Searching crystals of three elements for a given band gap

Which crystal, of 12 crystals of three elements, reaches a band gap of 1.6 eV, within 0.1 eV? Candidates are calculated singly with PBE in FLEUR MaX-R8.1. Atomic positions and cells were first relaxed with LDA.

Each candidate's mean atomic mass, known beforehand, is given below.

```
candidate,structure,mean atomic mass (u)
TiInNi,Amm2,74
YTaO4,P-4m2,56
SmAlGe,I4_1md,83
TiGeO4,Immm,31
Ca5ZnO6,P-3m1,30
ZrHfSe4,Pmmn,98
MgPbSe2,P3m1,97
InCuO2,P6_3/mmc,53
Ga5PbP4,R3m,68
CdZnS2,P-4m2,60
Hf2BC,R-3m,95
ScNbO4,P-4m2,34
```

In earlier results for crystals of three elements, mean atomic mass and band gap mostly move in opposite directions. A candidate with a higher mean atomic mass is therefore expected to have a smaller band gap. For YTaO4, the first candidate, the band gap comes out as 2.4 eV. Above the target. TiInNi has a higher mean atomic mass, 74 u, and gives 0.0 eV. A straight line through the last two results puts the target at a mean atomic mass of about 62 u. CdZnS2 comes nearest among those left, at 60 u, and gives 1.6 eV. This is the crystal that was looked for, so the search ends.